I wanted to find which of 10 crystals that contain antimony has a density of states near the Fermi level of 0.431 states/eV per atom, within 0.010 states/eV per atom, calculating the density of states near the Fermi level for one candidate at a time with SCAN in GPAW 26.7.0. Known mean atomic mass of the candidates:

```json
[
  {"candidate": "Ga2SbAs (R3m)", "mean atomic mass (u)": 84.0},
  {"candidate": "SnSb (rock salt)", "mean atomic mass (u)": 120.2},
  {"candidate": "PdSb (NiAs type)", "mean atomic mass (u)": 114.1},
  {"candidate": "YSb (rock salt)", "mean atomic mass (u)": 105.3},
  {"candidate": "YMg2SbC (P4/mmm)", "mean atomic mass (u)": 54.3},
  {"candidate": "Cu2AgSb (F-43m)", "mean atomic mass (u)": 89.2},
  {"candidate": "GaSb (P4/mmm)", "mean atomic mass (u)": 95.7},
  {"candidate": "Cu3Sb (Fm-3m)", "mean atomic mass (u)": 78.1},
  {"candidate": "Ba3Sb (Fm-3m)", "mean atomic mass (u)": 133.4},
  {"candidate": "Li2PdSb (F-43m)", "mean atomic mass (u)": 60.5}
]
```

Earlier results for crystals that contain antimony link the two properties: a higher mean atomic mass mostly means a higher density of states near the Fermi level. I pick the candidate accordingly.

My first calculation was for YMg2SbC. It gave 0.098 states/eV per atom. To bring the value up, I picked Cu3Sb, with a higher mean atomic mass (78.1 u), and got 0.281 states/eV per atom. A straight line through the last two results puts the target at a mean atomic mass of about 97.6 u. Of the remaining candidates, GaSb comes nearest (95.7 u), and it gave 0.427 states/eV per atom. With this result inside the tolerance, I have found the crystal, after three runs.